The aim is an in-plane stress of 2.2 GPa for TiSn3Se2S6 (Cm), within 0.3 GPa. The biaxial strain in the (001) plane required is searched for with PET-MAD-S 1.6+D3(BJ) in UPET. Calculations are available for -2.4, -1.2, +1.2 and +2.4 % only.

The first calculation, at −1.2 %, results in −1.3 GPa. So far the value is too low. +1.2 % is tried next, since more stretching needs more tensile stress. It gives 1.2 GPa. The target is estimated at about +2.2 % by a straight line through the last two points. A run at +2.4 %, the nearest available setting, gives 2.3 GPa. This result lies within the tolerance, so no further runs are made.